For LiInO2 (P4/mmm), we look for the pressure at which the mean nearest-neighbour distance equals 1.957 Å to within 0.004 Å. Each run uses rev-vdW-DF2 in VASP 6.6.1. The available runs cover 0, 5, 10, 15 and 20 GPa and no other settings.

A first run at 5 GPa yields 1.993 Å. The current result is too high, and pressure usually brings the atoms closer together. The search accordingly continues with 10 GPa and obtains 1.974 Å. From the last two runs, a linear estimate gives 14.5 GPa. At 15 GPa, the closest available setting, the result is 1.957 Å. This is within the tolerance, so the search stops here.

Every run described above appears in the following table, in order of execution.

| pressure (GPa) | mean nearest-neighbour distance (Å) |
|---|---|
| 5 | 1.993 |
| 10 | 1.974 |
| 15 | 1.957 |